## Search over biaxial strain in the (0001) plane for a set density in MgZn (WC type)

Calculations with LDA, run in the unnamed plane-wave code, are used to find the biaxial strain in the (0001) plane at which MgZn (WC type) has a density of 4.42 g/cm³ to within 0.01 g/cm³. The choice of setting is confined to -0.75, 0, +0.75 and +1.5 %.

First run: 4.33 g/cm³ at +0.75 %.

The value so far is too low. Since stretching a crystal usually lowers its density, the next setting is −0.75 %, which gives 4.42 g/cm³.

This is within the tolerance, so the search ends.